Calculations at the SevenNet-l3i5 level with SevenNet were used to find the shear strain between [110] and [001] for which the minimum optical phonon frequency of BaSnO3 (cubic perovskite) equals 112 cm⁻¹ to within 1 cm⁻¹. The search is limited to the values 0, +1.5, +3 and +4.5 %, at which calculations can be performed.

A value of 119 cm⁻¹ resulted from the initial run at 0 %.

The first run sat at the edge of the available settings and exceeded the target. The search therefore moved inward to +1.5 %, where the result was 114 cm⁻¹.

The last step went in the right direction but not far enough, so +4.5 % was tried next. It gave 103 cm⁻¹.

With the target between the values obtained at +1.5 % and +4.5 %, the setting +3 % was tried next, giving 108 cm⁻¹.

Although the target of 112 cm⁻¹ is bracketed by the results for the neighbouring settings +1.5 % and +3 %, both deviate from it by more than the tolerance. The best agreement is found for +1.5 %, with 114 cm⁻¹. By linear interpolation, the target would be reached at roughly +2.0 %.